Screening crystals of space group Fm-3m that contain oxygen by band gap

Here we search 17 crystals of space group Fm-3m that contain oxygen for a band gap of 3.683 eV, to within 0.070 eV. Each candidate is calculated in turn with PBE, using ABINIT 10.8.3. From previous calculations, the mean nearest-neighbour distance of every candidate is known. The table lists them.

| candidate | mean nearest-neighbour distance (Å) |
|---|---|
| Sr2GaSbO6 | 2.1561 |
| Sr2SbPO6 | 2.0156 |
| Sr2AlSbO6 | 2.1073 |
| BaTi2PbO6 | 2.1622 |
| Pb2SbPO6 | 2.0246 |
| Sr2YSbO6 | 2.2054 |
| BaSrHf2O6 | 2.2572 |
| BaCaHf2O6 | 2.2480 |
| Ba2HfTiO6 | 2.1941 |
| Ca6SnO8 | 2.2733 |
| Ba2ZrTiO6 | 2.1947 |
| Ba2SbPO6 | 2.0522 |
| ZrTiPb2O6 | 2.1681 |
| HfSnPb2O6 | 2.2367 |
| ScPb2SbO6 | 2.1871 |
| Ca6TiO8 | 2.2086 |
| Ca2SbPO6 | 1.9913 |

Earlier results for crystals of space group Fm-3m that contain oxygen show that those with a larger mean nearest-neighbour distance mostly have a larger band gap, which helps guide the choice. The search opens with BaTi2PbO6, and the result is 1.868 eV. Too low, so the next pick has a larger mean nearest-neighbour distance. That is BaSrHf2O6, at 2.2572 Å, and it comes out at 3.713 eV. This crystal fits the target, and the search ends here.